The aim is to find the pressure at which the lattice parameter b of Si11Ge3 (Imm2) reaches 3.8433 Å, to within 0.0040 Å. Calculations with PBEsol in VASP 6.6.1 are used for this. The choice of setting is confined to 0, 1.5, 3 and 6 GPa.

At 0 GPa, the first result is 3.8762 Å.

3 GPa is chosen next because the value is too high and pressure usually shortens the lattice parameters. It gives 3.8359 Å.

The target lies between the results at 0 GPa and 3 GPa, so the next run is at 1.5 GPa, between them. It gives 3.8553 Å.

Neither 1.5 GPa nor 3 GPa, adjacent among the available settings, lands within the tolerance of the target value, though 3.8433 Å lies between their results. Closest: 3 GPa, giving 3.8359 Å. Interpolating linearly gives roughly 2.4 GPa.